**Screening crystals that contain cadmium for a target bulk modulus**

Here the question is which crystal among 11 crystals that contain cadmium reaches a bulk modulus of 50 GPa, within 3 GPa. We calculate the bulk modulus candidate by candidate with MACE-MPA-0 in MACE.

The following table shows the formation energy for each candidate, as obtained in earlier calculations.

| candidate | structure | formation energy (eV/atom) |
|---|---|---|
| Ce2CdPt2Pb | Cm | -0.730 |
| Zn2CdTe2Se | Cm | -0.539 |
| Zn3CdHg2Se6 | Cm | -0.511 |
| TiCdSO2 | P4/mmm | -1.804 |
| MnCd3S4 | Pmm2 | -0.635 |
| CdSnO3 | R3c | -1.557 |
| CdO | zinc blende | -1.134 |
| MgZn2Cd2S5 | R3m | -0.842 |
| CdSnS2 | P4/mmm | -0.431 |
| CdCoTe2 | P-4m2 | -0.082 |
| In2CdTe2Se2 | Aem2 | -0.491 |

Earlier results for crystals that contain cadmium show that those with a higher formation energy mostly have a lower bulk modulus, and we use this to guide the choice of candidates. We start with In2CdTe2Se2, whose bulk modulus comes out as 25 GPa. Since we are below the target, the next candidate should have a lower formation energy. We choose MgZn2Cd2S5, whose formation energy is -0.842 eV/atom, and get 57 GPa. A straight line through the last two results puts the target at a formation energy of about -0.765 eV/atom. Of the candidates left, Ce2CdPt2Pb is closest, at -0.730 eV/atom. It gives 64 GPa. Against our expectation, the result for Ce2CdPt2Pb moved away from the target, a reminder that the formation energy is only a rough guide. The search continues. Since we are above the target, the next candidate should have a higher formation energy. We choose Zn2CdTe2Se, whose formation energy is -0.539 eV/atom, and get 44 GPa. From the last two results, a linear estimate gives a formation energy of roughly -0.596 eV/atom. Among the candidates left, MnCd3S4 is nearest with -0.635 eV/atom. The result is 52 GPa. At 52 GPa, the result for MnCd3S4 meets the target of 50 GPa, and the search is complete after five runs.